A wanted uniaxial stress for LaLu2YO6 (Pm): finding the right strain along [100] under uniaxial stress

The task is to find the strain along [100] under uniaxial stress at which LaLu2YO6 (Pm) has a uniaxial stress of 1.237 GPa, within 0.200 GPa. For this, calculations are made with PBEsol in VASP 6.6.1. The choice of settings is limited, since a run can be set up only at -2, -1, +1 and +2 %.

First, the calculation is run at +2 %, giving 2.512 GPa. So far the result is too high. It is known that more stretching needs more tensile stress. Accordingly, -1 % is tried next, and -1.232 GPa is obtained. A straight line through the last two runs reaches the target at about +1.0 %. The nearest setting available is +1 %, where 1.274 GPa is obtained. The result is close enough to the target, 1.237 GPa, and no further runs are needed. In total, three runs were made.